Target: an effective electron mass of 1.0 mₑ, within 0.1 mₑ. The candidates are 13 crystals that contain tantalum. Their effective electron mass is calculated one by one with r2SCAN in VASP.

Each candidate already has a calculated band gap. The values are as follows.

| candidate | structure | band gap (eV) |
|---|---|---|
| TaGaPt | half-Heusler | 1.258 |
| Ta2PbBi2O9 | I4/mmm | 2.231 |
| KTaO3 | Fd-3m | 3.857 |
| TaSeN | C2/m | 0.598 |
| Ta4Fe4BiSb3 | P-43m | 1.035 |
| Ta2Nb4S15 | Cm | 0.480 |
| LaTaO4 | P2/c | 4.404 |
| NaTaO3 | Amm2 | 2.835 |
| TaSn2BiO6 | R-3 | 2.208 |
| Ca2TaInO6 | I4/m | 4.592 |
| NaLiTa2O6 | R3 | 3.945 |
| Ba3Ta2ZnO9 | P-3m1 | 3.940 |
| LaTaPb2O6 | P4/mmm | 0.342 |

Among crystals that contain tantalum, a larger band gap mostly goes with a larger effective electron mass. Earlier results show this. The choice of candidate follows from it. A first calculation for LaTaO4 gives 1.6 mₑ. This lies above the target. The search moves to a smaller band gap. The candidate is TaSn2BiO6 (2.208 eV), and it gives 1.0 mₑ. That is the crystal looked for. No further candidates are needed.